Which of the films with (110) faces has the wanted density of states near the Fermi level?

Out of 15 films with (110) faces, which one has a density of states near the Fermi level of 0.507 states/eV per atom (within 0.050 states/eV per atom)? To find out, we calculated the density of states near the Fermi level for the candidates one after the other, using PBE in Quantum ESPRESSO 7.5.

We start from the mean nearest-neighbour distances of the candidates, which were calculated before:

\begin{tabular}{lrrr}
\hline
candidate & crystal structure & film & mean nearest-neighbour distance (Å) \\
\hline
PdSe2(110) & Pa-3 & 6.6 Å & 2.4334 \\
Nb(110) & bcc & 9.4 Å & 2.7702 \\
CoNiSiGe(110) & Pmm2 & 6.8 Å & 2.3363 \\
SrHg(110) & CsCl type & 5.7 Å & 3.3197 \\
NbAl3Pt2(110) & Pmc2\_1 & 11.2 Å & 2.5382 \\
TaAlRu2(110) & P4/mmm & 8.8 Å & 2.6123 \\
Ta2RuRe(110) & Heusler & 6.8 Å & 2.7009 \\
HfTi3N4(110) & P4/mmm & 6.5 Å & 2.0791 \\
RhRe(110) & P4/mmm & 5.7 Å & 2.6472 \\
TiNbCN(110) & P4/mmm & 6.6 Å & 2.1194 \\
NbAlRu2(110) & P4/mmm & 8.8 Å & 2.6044 \\
TiC(110) & rock salt & 4.6 Å & 2.1281 \\
ZrTaC2(110) & P4/mmm & 9.2 Å & 2.2143 \\
Pd(110) & fcc & 13.9 Å & 2.7438 \\
CrCoIrPb(110) & F-43m & 4.5 Å & 2.3802 \\
\hline
\end{tabular}

For films with (110) faces, a larger mean nearest-neighbour distance usually goes along with a higher density of states near the Fermi level, based on earlier results. This helped us choose the next candidate.

First we calculated CrCoIrPb(110): 1.365 states/eV per atom. This is higher than we want, so we went to HfTi3N4(110), whose mean nearest-neighbour distance of 2.0791 Å is smaller. We get 0.386 states/eV per atom. A straight line through the last two results puts the target at a mean nearest-neighbour distance of about 2.1163 Å. Of the candidates left, TiNbCN(110) comes nearest (2.1194 Å), and it gives 0.409 states/eV per atom. The result is too low. TiC(110), with a mean nearest-neighbour distance of 2.1281 Å, is a candidate with a larger mean nearest-neighbour distance, and it gives 0.517 states/eV per atom. Since this is within the tolerance of the target, we can stop here.